# Selecting a crystal with a prescribed minimum direct gap from crystals of four elements

The task is to identify which of 11 crystals of four elements reaches a minimum direct gap of 2.648 eV within 0.070 eV. Calculations with PBE+D3(BJ) in GPAW treat one candidate at a time.

The table below lists the formation energy of every candidate, taken from earlier calculations.

```
candidate     structure  formation energy (eV/atom)
Na2CuBr2Cl         P3m1                      -1.279
AgBiH4O4           P2/m                      -0.830
W2MoTeS5             Cm                      -0.820
VInN2Cl2             Cm                      -0.566
HfSiGe2O8          Pmm2                      -2.086
Al3InAs2P2        P-4m2                      -0.412
CaMgPBr             R3m                      -1.395
Bi2Sb2Te5S           Pm                      -0.192
Bi2Sb4Te3Se6       C2/m                      -0.232
ScCuI3Br             Cm                      -1.195
HfPt2Se5S            Cm                      -0.688
```

Among crystals of four elements, a higher formation energy mostly goes with a smaller value of minimum direct gap, according to earlier results. The search makes use of this. The calculation for HfPt2Se5S, taken first, yields 0.667 eV. Too low a value calls for a lower formation energy, so HfSiGe2O8 (-2.086 eV/atom) follows. It gives 2.675 eV. This crystal matches the target 2.648 eV, so the search stops here after two runs.